**Picking one of the films with (11-20) faces that contain silicon by its ionisation energy**

Using PBEsol in GPAW, I went through 10 films with (11-20) faces that contain silicon one at a time to find one with an ionisation energy of 4.876 eV, allowing 0.050 eV.

I started from the band gap values that earlier calculations had produced for the candidates:

| candidate | crystal structure | film | band gap (eV) |
|---|---|---|---|
| Si(11-20) | P6_3/mmc | 7.6 Å, H-capped | 1.6 |
| SiGePbC(11-20) | R3m | 3.8 Å | 0.8 |
| TiSiC2(11-20) | P6_3mc | 4.8 Å | 0.2 |
| BaTlSiH(11-20) | P3m1 | 11.3 Å | 0.3 |
| CdSiTeC(11-20) | P3m1 | 7.7 Å | 0.4 |
| CdSiAs2(11-20) | R3m | 4.1 Å | 1.1 |
| Si2GeSnC2(11-20) | P3m1 | 7.0 Å | 0.0 |
| BaAlSiH(11-20) | P3m1 | 4.3 Å | 0.5 |
| Si3Sn(11-20) | P3m1 | 6.0 Å, H-capped | 2.0 |
| Si7C(11-20) | P3m1 | 7.3 Å | 0.4 |

Among films with (11-20) faces that contain silicon, earlier results showed band gap and ionisation energy mostly rising together: a larger band gap usually meant a higher ionisation energy. This guided the choice.

I started with Si3Sn(11-20), which gave 5.106 eV. The result was above the target, so the next candidate needed a smaller band gap. I chose Si(11-20) (1.6 eV), which gave 4.893 eV. With this crystal inside the tolerance, the search was complete after two runs.